**Searching crystals of space group P-6m2 for a given mean nearest-neighbour distance**

The search covers 13 crystals of space group P-6m2 and seeks a mean nearest-neighbour distance of 2.46 Å, within 0.04 Å. Each step is one PET-OMat-S+D3(BJ) calculation in UPET. Each candidate's mean atomic mass, known in advance, is given below.

```
candidate  mean atomic mass (u)
B4PN3                        15
CaCdPCl                      55
ZnPbTe2                     132
WMoSe4                       99
SrScGeH                      52
WSeS                         98
Mo2TeSe3                     93
InTe                        121
Al4PN3                       23
LaScO3                       46
GeC3                         27
AlInTe2                      99
Ga4PN3                       44
```

In earlier results for crystals of space group P-6m2, mean atomic masses and mean nearest-neighbour distances mostly rise together. A higher mean atomic mass thus suggests a larger mean nearest-neighbour distance. The search starts with Ga4PN3, which gives 1.98 Å. The result is below the target. A higher mean atomic mass is needed, so WSeS (98 u) comes next and gives 2.47 Å. This is the crystal sought, and the search stops here after two runs.